Question: which of the 10 films with (001) faces that contain sulfur has an ionisation energy of 4.672 eV, within 0.080 eV? I calculate the ionisation energy with r2SCAN in the unnamed code, one candidate at a time.

I collect the mean nearest-neighbour distance of each candidate from earlier calculations in the table below.

```
candidate,crystal structure,film,mean nearest-neighbour distance (Å)
PbS(001),rock salt,5.9 Å,2.6571
Ag2SO3(001),P2_1/c,4.7 Å,1.7396
Ba2SrS3(001),Immm,13.2 Å,3.0412
KNa2SbS4(001),I-42m,7.8 Å,2.5845
LiCu4As3S4(001),–,"11 Å, Li at the surface",2.2298
Bi2SO2(001),Pnnm,5.7 Å,2.2500
RuS2(001),Pa-3,11.2 Å,2.2240
CaSO4(001),Cmcm,10.5 Å,1.6181
MgNb2S4(001),Pnnm,5.0 Å,2.3953
La5Bi5S2O18(001),–,"10 Å, S at the surface",2.1623
```

Earlier results for films with (001) faces that contain sulfur show that those with a larger mean nearest-neighbour distance mostly have a lower ionisation energy. I use this to choose the next candidate.

The first crystal I calculate is KNa2SbS4(001), with an ionisation energy of 6.522 eV.

That is above the target. I move to a larger mean nearest-neighbour distance and take Ba2SrS3(001) (3.0412 Å), which gives 3.870 eV.

Too low. I switch to a smaller mean nearest-neighbour distance, choosing PbS(001) at 2.6571 Å: 4.656 eV.

This is the crystal sought. Search finished after three runs.